The mean nearest-neighbour distance of C (P6_3/mmc) should come to 1.462 Å (tolerance 0.003 Å). The biaxial strain in the (0001) plane is varied, and each setting is calculated with optB88-vdW in SIESTA 5.4.2. Calculations are limited to -1.2, 0, +1.2 and +2.4 %.

Starting at 0 %, the calculation gives 1.443 Å. Stretching a crystal usually moves its atoms apart. With the value too low, that points to +2.4 % as the next setting. Result: 1.477 Å. The last two runs, joined by a straight line, put the target near +1.3 %. Next is +1.2 %, the nearest available, with 1.460 Å. Close enough to 1.462 Å. Stopped after three runs.